### A search for a wanted Fermi velocity among crystals of space group F-43m that contain platinum

This search covers 11 crystals of space group F-43m that contain platinum. The target Fermi velocity is 8.449 ×10⁵ m/s, with a tolerance of 0.200 ×10⁵ m/s. One candidate at a time is calculated with PBEsol, using FLEUR MaX-R8.1. The crystal structures had been relaxed beforehand with a different method, PBE.

The mean atomic mass of all candidates is already available. It is listed below.

```
candidate	mean atomic mass (u)
GdZnHgPt	154.57
Li2InPt	80.95
GdAgHgPt	165.20
GaFeNiPt	94.84
GdMgHgPt	144.31
MnGaNiPt	94.61
Li2CdPt	80.34
GaNiCuPt	96.76
Li2PtSb	82.68
FeCoPt2	126.23
Li2GaPt	69.67
```

Among crystals of space group F-43m that contain platinum, a higher mean atomic mass mostly goes with a lower Fermi velocity. Earlier results show this. We use it to choose the next candidate.

1. GdMgHgPt is the first candidate. It gives a Fermi velocity of 6.654 ×10⁵ m/s.
2. This is below the target. A lower mean atomic mass should help. FeCoPt2 has a mean atomic mass of 126.23 u, and its result is 2.554 ×10⁵ m/s.
3. The result for FeCoPt2 moved away from the target. This goes against the rule of thumb. So the mean atomic mass is not all that counts. The search goes on. Since the result is too low, the next candidate has a lower mean atomic mass. It is Li2GaPt, whose mean atomic mass is 69.67 u. The calculation gives 8.519 ×10⁵ m/s.

The result lies within the tolerance. So this is the crystal sought.